Adjusting biaxial strain in the (001) plane to reach a set band gap for AlGa2N3 (Cm)

This section looks for the biaxial strain in the (001) plane at which the band gap of AlGa2N3 (Cm) is 4.263 eV, within 0.010 eV. All runs use PBE0@PBE in GPAW 26.7.0. Structures used here come from an earlier relaxation with PBE. Calculations can be carried out only at the following settings: -0.75, 0, +0.75 and +1.5 %.

The search starts at -0.75 %, which gives 4.397 eV.

With the first run at the end of the available range and its result too high, all remaining candidates lie on one side. +0.75 % is tried next and gives 4.266 eV.

This meets the target: at +0.75 % the result is 4.266 eV, after two runs in total.